Finding a crystal with a target maximum zone-centre phonon frequency without LO shift among crystals of four elements

The question is which of 14 crystals of four elements has a maximum zone-centre phonon frequency without LO shift of 801.08 cm⁻¹, within 60.00 cm⁻¹. The maximum zone-centre phonon frequency without LO shift was calculated for one candidate at a time, with PW91 in SIESTA.

Earlier calculations provide the volume per atom for every candidate, as shown in the following table.

```
candidate	structure	volume per atom (Å³)
InBSbAs	P3m1	24.171
MgCdAsCl	P-6m2	26.508
Li4H3IO3	P2_1/m	13.908
Ba2ZrSnO6	Fm-3m	14.943
Cs2AuPtH6	Fm-3m	16.516
GaInAsN	R3m	20.219
Li2TaNbO6	R-3	10.918
TaAlWC	R3m	14.332
AlIn2SbAs2	I-4m2	29.679
SrTi2PbO6	Fm-3m	12.321
MgCdTeS	P3m1	30.049
FeCoNiPt	Pmmm	12.517
Ba2TiTaO6	P4/mmm	13.610
AlGaBiSb	P3m1	32.015
```

For crystals of four elements, previous results indicate that the volume per atom and the maximum zone-centre phonon frequency without LO shift tend to move in opposite directions: where the volume per atom is larger, the maximum zone-centre phonon frequency without LO shift is mostly lower. This informs the order of candidates. For the first candidate, MgCdTeS, the maximum zone-centre phonon frequency without LO shift comes out as 334.57 cm⁻¹. That is too low, so the next candidate should have a smaller volume per atom: MgCdAsCl, at 26.508 Å³. It gave 223.11 cm⁻¹. This result for MgCdAsCl runs against the expected trend, so the volume per atom cannot be relied on entirely. Since the result is below the target, I chose a crystal with a smaller volume per atom, namely GaInAsN (20.219 Å³), which gave 463.24 cm⁻¹. A linear estimate from the last two points places the target near a volume per atom of 11.371 Å³. The closest remaining candidate is Li2TaNbO6, at 10.918 Å³, which yielded 874.36 cm⁻¹. Draw a straight line through the last two points. It reaches the target at a volume per atom of roughly 12.576 Å³. FeCoNiPt, at 12.517 Å³, is the closest match left. It gives 234.02 cm⁻¹. A linear estimate from the last two results points to a volume per atom near 11.101 Å³. The closest remaining candidate is SrTi2PbO6, at 12.321 Å³, which gives 804.74 cm⁻¹. This is the crystal in question, and the search ends after six runs.